The task: find the pressure that gives BaPbNCl (Pmm2) a density of 6.8 g/cm³, within 0.1 g/cm³. We calculate with r2SCAN in VASP 6.6.1. Only a fixed set of settings is available: 0, 1.5, 3, 4.5 and 6 GPa.

We begin with 3 GPa. This gives 6.4 g/cm³.

Physics points the way here: pressure raises the density. With the value too low, we pick 4.5 GPa. The result is 6.6 g/cm³.

The linear estimate from the last two runs is about 6.0 GPa. The nearest setting we can use is 6 GPa. The result is 6.8 g/cm³.

This lies within the tolerance of the target, so the search ends.